Finding the strain along [001] under uniaxial stress that gives NaLiFe2F6 (Amm2) the wanted transverse strain

We want to find the strain along [001] under uniaxial stress at which NaLiFe2F6 (Amm2) has a transverse strain of 0.360 %, give or take 0.070 %. To find it, we run PBEsol in Quantum ESPRESSO 7.5. Runs exist for -2, -1, +1 and +2 %. Those are the only settings we can pick from.

Our first setting is +1 %, and it gives -0.327 %. The current value is too low. It is known that a crystal that is stretched in one direction usually shrinks across it. Following that, the next setting is -2 %, with a result of 0.691 %. Using a straight line through the two latest runs, we'd expect the target at about -1.0 %. We run the nearest setting, -1 %, and get 0.342 %. That is within the tolerance, so the search ends here, after three runs.